In this section I look among 14 crystals that contain phosphorus for one whose density is 6.4 g/cm³, to within 0.2 g/cm³. Each candidate was calculated in turn with r2SCAN, using GPAW 26.7.0.

I list here the mean atomic mass of the candidates, a quantity already available for all of them.

```
candidate            mean atomic mass (u)
GeP2 (Pa-3)                         44.86
Al2AsP (P-4m2)                      39.96
Ga4Bi2SbP (I-42m)                  106.20
Ta2Nb4AsP5 (Cm)                     80.28
MnFeP (P-62m)                       47.25
CsZn4AsP2 (P4/mmm)                  66.41
Ru2P (antifluorite)                 77.70
AlIn3P4 (P-43m)                     61.92
Al2GaAsP2 (Imm2)                    43.43
Cs2ZrPCl (P-6m2)                    84.69
GaInAsP (Pmm2)                      72.61
AlIn2P3 (I-4m2)                     58.26
Al4As3P (P-43m)                     45.46
BaPd2P2 (P4/mmm)                    82.42
```

Earlier results for crystals that contain phosphorus show that those with a higher mean atomic mass mostly have a higher density. I use this to guide the choice of the next candidate.

The first candidate is GeP2, with a density of 4.2 g/cm³.

Too low. The next choice is therefore CsZn4AsP2, with a higher mean atomic mass of 66.41 u. Its result is 5.0 g/cm³.

The straight line through the previous two points meets the target at a mean atomic mass near 104.12 u. I chose Ga4Bi2SbP, at 106.20 u, as the nearest remaining candidate and found 6.3 g/cm³.

That matches the target of 6.4 g/cm³, and the search among the crystals is complete.